The task is to find the strain along [0001] under uniaxial stress at which the transverse strain of MgCuSe2 (R3m) reaches 0.62 %, within 0.07 %. We answer it with PET-OMat-S calculations in UPET 0.3.1. Here the available settings are -2, -1, +1 and +2 %, and results exist for no others.

The search opens with a run at +1 %, which gives -0.36 %. We know that a crystal that is stretched in one direction usually shrinks across it. With the value so far too low, this tells us to continue with -2 %, and that run yields 0.63 %. This is within the tolerance, so the search ends here after two runs.